At what strain along [1-100] under uniaxial stress does the band gap of SiO2 (P6_222) reach 7.26 eV, to within 0.01 eV? In this example we answer that question with HSE06 calculations in VASP. The crystal structures used here had already been relaxed with PBEsol, which is a different method. Only the following settings are available for the runs: 0, +1.5, +3 and +4.5 %.

The first run, at 0 %, gives 7.34 eV.

Our first run sat at one end of the range of settings, and the value it gave was too high. The only way forward is towards the other end, so we try +3 % next and obtain 7.26 eV. That meets the target: at +3 % the value is 7.26 eV.